Finding the biaxial strain in the (001) plane that gives Co2SiO4 (spinel) the wanted volume per atom

The aim of this search is the biaxial strain in the (001) plane that brings the volume per atom of Co2SiO4 (spinel) to 9.80 Å³ within 0.01 Å³. All runs use rigid-ion Morse in LAMMPS 22 Jul 2025. Runs are possible only at -0.5, 0, +0.5 and +1 %, so the answer has to come from these settings.

I started at -0.5 %, which gives 9.64 Å³. The value so far was too low. Since stretching a crystal usually gives it more volume, I moved to 0 %, on the side this points to, and obtained 9.69 Å³. A straight line through the last two runs reaches the target at about +1.10 %. The nearest available setting is +1 %, which gives 9.80 Å³. This result lies within the tolerance, and I ended the search at this point.

The table below lists all the runs I have described so far, in the order I made them.

| strain (%) | volume per atom (Å³) |
|---|---|
| -0.5 | 9.64 |
| 0 | 9.69 |
| 1 | 9.80 |